To establish the biaxial strain in the (100) plane that gives B2SbAs (P-4m2) a band gap of 0.50 eV (tolerance 0.01 eV), a series of PBEsol calculations was performed with VASP. Runs are available at 0, +1, +2 and +3 % and at no other settings.

The search started at 0 %, where the value obtained was 0.73 eV. An extreme setting was used for the first run, and its value exceeded the target. The remaining candidates therefore all lay to one side of it. Moving to +2 % gave 0.58 eV. The last two results, joined by a straight line, point to about +3.1 %. A calculation at the nearest available setting, +3 %, gave 0.50 eV. With this value inside the tolerance, the search was concluded.

The runs set out above are listed again below, in the order in which they were completed.

| strain (%) | band gap (eV) |
|---|---|
| 0 | 0.73 |
| 2 | 0.58 |
| 3 | 0.50 |